## Tuning the density of ReW2 (Fmmm) by biaxial strain in the (001) plane

The aim is to find the biaxial strain in the (001) plane at which ReW2 (Fmmm) has a density of 18.915 g/cm³ to within 0.030 g/cm³. Each run is a SevenNet-l3i5 calculation in SevenNet 0.13.0. Only -1, 0, +1 and +2 % can be used as settings for the runs.

We start at 0 % and obtain 19.313 g/cm³.
Because stretching a crystal usually lowers its density, a value that is too high points to +2 % as the next setting. That run gives 18.926 g/cm³.
The run at +2 % gives 18.926 g/cm³, which is close enough to 18.915 g/cm³. In total, two runs were needed.